Crystals that contain bismuth screened by elastic constant C33

We look for an elastic constant C33 of 114.25 GPa, within 7.00 GPa, among 14 crystals that contain bismuth. The elastic constant C33 is calculated with PBE in VASP 6.6.1, one candidate at a time. We already know the formation energy of each candidate from earlier calculations:

```
candidate   structure  formation energy (eV/atom)
BiSb              R3m                     -0.0087
La2AlBiO6         R-3                     -2.6988
LuBiO3           P3m1                     -2.3419
YBiO4        I4_1/amd                     -1.8648
SrMg2Bi2        P-3m1                     -0.5956
AlWBi            I4mm                      0.4786
Zr2Co2BiSb        R3m                     -0.5992
K2Mg2BiSb        P4mm                     -0.5371
Sc2AlBiO6          R3                     -2.7197
GaInBi2O6       P-6m2                     -1.3869
BaLiBi          P-62m                     -0.8006
CaMg2Bi2        P-3m1                     -0.5369
Bi2SeO2        I4/mmm                     -0.9756
NaLi6BiO6        R-3m                     -1.6866
```

Earlier results for crystals that contain bismuth link the two properties the opposite way: a higher formation energy mostly comes with a lower elastic constant C33. This holds for crystals that contain bismuth, and we use it to guide the choice.

We begin with Sc2AlBiO6 and get 203.61 GPa. We are above the target. So we look for a higher formation energy. GaInBi2O6, at -1.3869 eV/atom, gives 179.31 GPa. This is too high, so we go to a crystal with a higher formation energy. That is CaMg2Bi2, with -0.5369 eV/atom. Its result is 59.62 GPa. A linear estimate through the last two points gives a formation energy of about -0.9249 eV/atom. Among the remaining crystals, Bi2SeO2 is nearest (-0.9756 eV/atom). We get 113.87 GPa. The search is over after four runs: this crystal is the one we were looking for.